**A screen of crystals that contain cobalt for a chosen formation energy**

This search covered 11 crystals that contain cobalt and sought a formation energy of −0.23 eV/atom, within 0.04 eV/atom. Each candidate was calculated individually with r2SCAN using the unnamed plane-wave code. Values of the mean nearest-neighbour distance from earlier calculations were available for all candidates and are given below.

```json
[
  {"candidate": "TiCoN2 (P3m1)", "mean nearest-neighbour distance (Å)": 1.9113},
  {"candidate": "FeCoRuGe (P3m1)", "mean nearest-neighbour distance (Å)": 2.4757},
  {"candidate": "CoW (Pmma)", "mean nearest-neighbour distance (Å)": 2.5760},
  {"candidate": "CoPt2 (I4/mmm)", "mean nearest-neighbour distance (Å)": 2.6275},
  {"candidate": "Al2Ga2CoAu (R-3m)", "mean nearest-neighbour distance (Å)": 2.4107},
  {"candidate": "Al5Co (P2/m)", "mean nearest-neighbour distance (Å)": 2.5951},
  {"candidate": "CoAgSi2 (Pmn2_1)", "mean nearest-neighbour distance (Å)": 2.3282},
  {"candidate": "Co2NiPtSi4 (Pm)", "mean nearest-neighbour distance (Å)": 2.2833},
  {"candidate": "FeCo2Ge (Heusler)", "mean nearest-neighbour distance (Å)": 2.4694},
  {"candidate": "Co3Ir2Si10 (R-3m)", "mean nearest-neighbour distance (Å)": 2.3225},
  {"candidate": "CoNiO2 (R-3m)", "mean nearest-neighbour distance (Å)": 1.8289}
]
```

Previous results on crystals that contain cobalt showed the mean nearest-neighbour distance and the formation energy mostly rising together, those with a larger mean nearest-neighbour distance having a higher formation energy. This guided the search.

The search started with Co3Ir2Si10 and obtained −0.44 eV/atom. This result was too low, so a crystal with a larger mean nearest-neighbour distance was taken next: FeCo2Ge, with 2.4694 Å, gave −0.22 eV/atom. This crystal was therefore identified as the one sought, and the search ended after two runs.